## Searching films that contain tin for a target ionisation energy

The aim is to find, among 9 films that contain tin, one whose ionisation energy is 4.3 eV within 0.1 eV. Candidates are done one at a time, with PBE in GPAW 26.7.0.

For each candidate, the mean nearest-neighbour distance is already known from earlier calculations. The values follow.

| candidate | crystal structure | film | mean nearest-neighbour distance (Å) |
|---|---|---|---|
| HfSnO4(110) | I4_1md | 9.7 Å | 2.03 |
| Sn3N4(0001) | P6_3/m | 3.5 Å | 2.03 |
| Ge2SnTe2Se(010) | Cm | 6.3 Å | 2.67 |
| Ge2SnPb(11-20) | R3m | 4.5 Å | 2.70 |
| SnO2(100) | rutile | 12.1 Å | 2.06 |
| Ge2SnTe3(010) | Cm | 4.3 Å | 2.87 |
| ZnSnO3(001) | C2/m | 6.0 Å | 1.95 |
| Si5SnC6(10-10) | P31m | 9.5 Å | 1.86 |
| Si2Ge2SnC(010) | Cm | 7.4 Å | 2.10 |

For films that contain tin, earlier results link mean nearest-neighbour distance and ionisation energy. A larger mean nearest-neighbour distance usually comes with a lower ionisation energy. The next candidate is chosen on this basis.

Sn3N4(0001) goes first and gives 6.1 eV. The value is too high. So the next pick is Ge2SnPb(11-20), whose mean nearest-neighbour distance is larger, at 2.70 Å. It gives 4.4 eV. This crystal matches the target. The search ends after two runs.